Tuning the volume per atom of LiAgBrCl (P4/mmm) by biaxial strain in the (100) plane

The question is at which biaxial strain in the (100) plane the volume per atom of LiAgBrCl (P4/mmm) equals 21.270 Å³, to within 0.050 Å³. It is answered by PBE+D3 calculations carried out in CP2K 2026.2. Runs are available only at the following settings: -2.4, -1.2, 0, +1.2 and +2.4 %.

The first run is made at +2.4 % and gives 21.804 Å³. Because stretching a crystal usually gives it more volume, and the value obtained so far is too high, the search moves to 0 %. This run gives 21.258 Å³. The tolerance is met. No further runs are made.